# Which of the crystals that contain silver has the wanted maximum zone-centre phonon frequency without LO shift

There are 12 crystals that contain silver to choose from. The aim is a maximum zone-centre phonon frequency without LO shift of 669.4 cm⁻¹, within 30.0 cm⁻¹. Candidates are calculated one after the other with SevenNet-l3i5 in SevenNet.

Each candidate is listed with its mean atomic mass, which is known beforehand.

| candidate | mean atomic mass (u) |
|---|---|
| Zr2GaNi8Ag (R3m) | 69.13 |
| Ba2YAg3O6 (P4/mmm) | 65.26 |
| Cs4AgF5 (C2/m) | 73.45 |
| LiAl2AgO4 (P-6m2) | 29.10 |
| ZrCrAgTe4 (P2/m) | 108.78 |
| VAlAg4O6 (F222) | 50.45 |
| KAgBr2 (P-3m1) | 76.69 |
| YAgSe2 (P3m1) | 88.68 |
| AlCoAgPt (P4mm) | 97.22 |
| InAg9SnSb (P4mm) | 110.51 |
| TaNbAg2O6 (R3) | 58.56 |
| Ag3Pd3Sn2 (Pmm2) | 110.04 |

Earlier results for crystals that contain silver show a pattern. Those with a higher mean atomic mass mostly have a lower maximum zone-centre phonon frequency without LO shift. This guides the choice of candidates.

First, InAg9SnSb is calculated. Its maximum zone-centre phonon frequency without LO shift is 125.5 cm⁻¹. The result lies below the target. We therefore turn to a crystal with a lower mean atomic mass: TaNbAg2O6, at 58.56 u. Its value is 871.2 cm⁻¹. A straight line through the two latest results suggests a mean atomic mass of about 72.62 u. Since Cs4AgF5 lies nearest, at 73.45 u, it is calculated next. The value is 421.0 cm⁻¹. A linear estimate from the last two results points to a mean atomic mass near 65.23 u. The closest candidate left is Ba2YAg3O6, with 65.26 u. Its value is 659.6 cm⁻¹. The search is complete after four runs. This is the crystal sought.